## Pressure and the minimum direct gap of GaAlP2 (P3m1)

Target: a minimum direct gap of 1.56 eV (within 0.01 eV) for GaAlP2 (P3m1). The pressure is varied and each setting is calculated with PBEsol+D3(BJ) in VASP. Before these calculations, all structures had been relaxed with PBEsol. The entries for this crystal cover 0, 0.5, 1 and 2 GPa and no other settings.

First run: 0.5 GPa, giving 1.59 eV. The value is above the target. With one point the direction is unknown, so the next run is at 1 GPa, giving 1.61 eV. By linear estimate from the last two runs, the target lies near -0.25 GPa. The run at 0 GPa, the closest setting available, gives 1.57 eV. The result lies within the tolerance, and the search stops here.